# Searching crystals that contain sulfur for a target density

Find one of 10 crystals that contain sulfur whose density is 4.767 g/cm³, within 0.100 g/cm³. You compute the candidates one after another using PBE in VASP.

The mean atomic mass is known for all candidates and appears in the following table.

```
candidate,structure,mean atomic mass (u)
ZnCd2Te2S,Cm,96
Ge8Sn4Te8SeS3,P3m1,94
ZnCd2SeS2,P3m1,72
Ge5Te4S,Cm,91
Sn3PbSeS3,P4/mmm,92
Cs2TaNbS6,Fm-3m,73
HgPb2S3,Immm,119
KLiS,P6_3/mmc,26
Pd2TeS3,P2_1,73
Al5AgS8,F-43m,36
```

Past results for crystals that contain sulfur guide the search. In these crystals a higher mean atomic mass mostly means a higher density. First you compute ZnCd2Te2S and get 5.278 g/cm³. Too high, so you choose Ge5Te4S, whose mean atomic mass is lower at 91 u. The calculation gives 5.604 g/cm³. The rule of thumb fails for Ge5Te4S, whose result lies further from the target. Other factors besides the mean atomic mass matter, and the search continues. Since the value exceeds the target, Cs2TaNbS6 comes next, with a lower mean atomic mass of 73 u. It gives 5.058 g/cm³. From a linear estimate, the target sits at a mean atomic mass of about 63 u. ZnCd2SeS2, with 72 u, is the nearest candidate left and gives 4.750 g/cm³. That matches the target of 4.767 g/cm³, and the search ends after four runs.